### Matching a target Debye temperature within a set of crystals of space group P4/mmm

Among 17 crystals of space group P4/mmm, we look for one whose Debye temperature comes to 505.9 K, with a tolerance of 9.0 K. We compute the Debye temperature candidate by candidate, using MACE-MPA-0 in MACE. The table below lists the volume per atom for each candidate, taken from earlier calculations.

| candidate | volume per atom (Å³) |
|---|---|
| TiTaNb2C4 | 11.046 |
| Co2NiAg | 12.684 |
| BaCaTa2O6 | 13.540 |
| RbScHf2O6 | 15.201 |
| Fe5Co4Pt | 12.163 |
| Ta2NbRu3 | 16.151 |
| BaZrSeO2 | 20.293 |
| Sc2PtIr | 17.319 |
| AlFeBi2O6 | 11.529 |
| Fe2Ni2N | 10.471 |
| Ta3AlRu2 | 16.398 |
| V13Cu3 | 13.004 |
| SrZrSeO2 | 19.487 |
| Sr2NbRuO6 | 13.185 |
| AlCo2W | 12.287 |
| MnFeNi6 | 11.291 |
| Na2ClF | 19.141 |

Earlier results for crystals of space group P4/mmm show that those with a larger volume per atom mostly have a lower Debye temperature. I use this to guide the choice.

The search opens with V13Cu3, which gives 395.2 K. The value falls short of the target. We therefore try TiTaNb2C4, which has a smaller volume per atom of 11.046 Å³, and obtain 717.0 K. A linear estimate from the last two results points to a volume per atom of about 12.330 Å³. AlCo2W comes closest among those left, with 12.287 Å³, and gives 481.5 K. From a linear estimate based on the last two results, we expect the target near a volume per atom of 12.158 Å³. The nearest remaining candidate is Fe5Co4Pt, at 12.163 Å³, which yields 420.6 K. Instead of approaching the target, the result for Fe5Co4Pt moves away from it. So the volume per atom is only part of the picture, and we carry on. Since the last value is too low, the next candidate is MnFeNi6, with a smaller volume per atom of 11.291 Å³. We obtain 505.6 K. The search stops here, after five runs, because this crystal meets the target closely enough.